Using SIESTA 5.4.2 with PW91, the workflow calculates the mean nearest-neighbour distance of 9 crystals that contain zinc one by one until it finds a value of 2.73 Å, within 0.03 Å. The table below gives the mean atomic mass of each candidate, which is available before the search begins.

```
candidate  structure  mean atomic mass (u)
ZnPdP4            Pc                    49
KNaZn2F6       Fm-3m                    31
ZnPtAs2          R3m                   103
Mg5Zn3O8         R3m                    28
ZnCd3Te4       P-43m                   114
ZnSiO3          C2/m                    28
ZnNiS2          C2/m                    47
ZnGeN2           R3m                    42
Zn12WMo         R-3m                    76
```

Since, among crystals that contain zinc, the mean nearest-neighbour distance has mostly been larger where the mean atomic mass is higher, the workflow takes this into account when choosing the next candidate.

For ZnPtAs2, the first crystal calculated, the mean nearest-neighbour distance is 2.44 Å.

The result falls short of the target, so the search moves to ZnCd3Te4, whose mean atomic mass of 114 u is higher. It gives 2.74 Å.

This crystal satisfies the target within the tolerance, which ends the search after two runs.